Searching crystals of space group R3m for a chosen elastic constant C33

In this example we search among 11 crystals of space group R3m. The goal is an elastic constant C33 of 99.76 GPa, within 9.00 GPa. We run PET-MAD-S 1.6 calculations in UPET 0.3.1, one candidate after another. Earlier calculations give the mean nearest-neighbour distance of each candidate. The table below lists these values.

```
candidate  mean nearest-neighbour distance (Å)
AlBSbN                                  1.9943
AlGa4N5                                 1.9287
Zn5Te4Se                                2.5866
TiNbC                                   2.1338
VGe2B                                   2.2868
BaHfSiCl                                2.8669
In4Au3P7                                2.4615
NaAsNCl                                 2.3698
ZrNbC                                   2.2203
HfNbC                                   2.2147
SiSnPb3                                 2.7883
```

For crystals of space group R3m, a larger mean nearest-neighbour distance mostly goes with a lower elastic constant C33. Earlier results show this. It helps us pick the next candidate.

We start with AlGa4N5. The calculation gives 416.24 GPa. The target is lower than this. We move to a crystal with a larger mean nearest-neighbour distance. That is SiSnPb3, at 2.7883 Å. The result is 67.33 GPa. The value lies below the target. The next candidate should have a smaller mean nearest-neighbour distance. Zn5Te4Se has 2.5866 Å, and it gives 93.87 GPa. This is the crystal we were looking for. The search stops here.